The aim here is to find the shear strain ε_xy at which the shortest interatomic distance of GaP (zinc blende) reaches 2.351 Å, within 0.001 Å. Calculations with r2SCAN in the unnamed code provide the answer. Runs are available at 0, +0.29, +0.57, +0.86, +1.14, +1.71 and +2 % and at no other settings.

A first calculation at +1.71 % yields 2.348 Å.

Since the value is too low and the direction is not yet known, a second run is made at +1.14 %. It yields 2.352 Å. That falls inside the tolerance, which brings the search to a close.